At which pressure does the density of V2InAgO6 (P4/mmm) come to 6.667 g/cm³, within 0.020 g/cm³? We answer this with PBEsol calculations in VASP. Calculations are available only at 0, 4, 8 and 16 GPa.

We begin at 0 GPa, which gives 6.547 g/cm³. It is known that pressure raises the density. As the result was too low, the search moved to 4 GPa and obtained 6.670 g/cm³.

The result meets the target of 6.667 g/cm³ within the tolerance, ending the search after two runs. Between the runs, interpolation gives about 3.90 GPa for a value of exactly 6.667 g/cm³.